# A search among crystals that contain palladium for a given band gap

The goal is a band gap of 3.10 eV, within 0.09 eV, among 12 crystals that contain palladium. The candidates are calculated one by one with HSE06@PBE in GPAW. These calculations start from structures that had already been relaxed with PBE.

We already have the mean atomic mass for all candidates, and it is listed here.

| candidate | mean atomic mass (u) |
|---|---|
| Cs2PdCl6 (Fm-3m) | 64.99 |
| Cs2PdBiAs (Amm2) | 131.23 |
| KPd2O3 (R-3m) | 49.99 |
| RbK3Pd6Te8 (C2) | 103.45 |
| KLiPdBr4 (Pmmm) | 67.44 |
| Ag2PdP2O7 (C2/c) | 41.34 |
| Rb2PdCl4 (P4/mmm) | 59.88 |
| Cs2PdAs2 (Cmcm) | 104.42 |
| K2PdCl4 (P4/mmm) | 46.63 |
| CsKPdBr4 (Pmmm) | 85.43 |
| K2PdAs2 (Cmcm) | 66.89 |
| Rb4PdPtF12 (R-3m) | 48.41 |

Earlier results for crystals that contain palladium show that those with a higher mean atomic mass mostly have a smaller band gap, and this guides which candidate to try next.

Starting with KLiPdBr4, the band gap is 2.24 eV. Below target. A candidate with a lower mean atomic mass is taken: Ag2PdP2O7, mean atomic mass = 41.34 u, giving 3.05 eV. Since the result agrees with the target value, 3.10 eV, within the tolerance, this is the crystal we wanted.